The question addressed is which biaxial strain in the (001) plane brings the band gap of WO3 (P4/nmm) to 0.631 eV, within 0.005 eV. Answers are obtained from MS2 calculations carried out in VASP. Structural relaxation was carried out beforehand with a different method, PBE. Calculations are available only at the following settings: -1.2, 0, +1.2 and +2.4 %.

Starting at 0 %, one obtains 0.664 eV.
The value is too high. Since one run alone does not indicate the direction, a further calculation is performed at −1.2 %. It yields 0.685 eV.
A linear estimate from the two latest runs gives approximately +1.9 %. The nearest available setting is +2.4 %, where the result is 0.587 eV.
A linear estimate from the last two runs places the target near +0.8 %. The closest setting available is +1.2 %, which yields 0.629 eV.
This is within the tolerance around the target, and no further runs are needed. The search required four runs in total.